At which pressure does Zn3SO2 (Imm2) reach a volume per atom of 12.76 Å³, within 0.06 Å³? Runs with PET-OMAD-S in UPET answer this. Runs are possible only at 0, 3, 6 and 12 GPa.

Starting at 3 GPa: 13.55 Å³. Current result: too high. Because pressure lowers the volume per atom, 6 GPa is the setting to try next. The run gives 13.25 Å³.

The last two runs put the target at about 10.9 GPa on a straight line. The closest setting, 12 GPa, gives 12.72 Å³. That meets the target of 12.76 Å³ within tolerance. Search closed after three runs.